## Search over strain along [0001] under uniaxial stress for a target volume per atom of Mg2ZnO3 (P-3m1)

For Mg2ZnO3 (P-3m1), the question is which strain along [0001] under uniaxial stress gives a volume per atom of 9.74 Å³ within 0.01 Å³. Each run is a PET-OMat-S calculation in UPET. Calculations are available only at -1.5, -1, -0.5 and 0 %.

The search begins at 0 % with a result of 9.83 Å³. The current result is too high, and stretching a crystal usually gives it more volume. The search therefore moves to -0.5 %. This gives 9.80 Å³. Drawing a straight line through the last two runs puts the target near -1.50 %. The closest available setting is -1.5 %, which gives 9.74 Å³. This is within the tolerance of the target, and the search ends after three runs.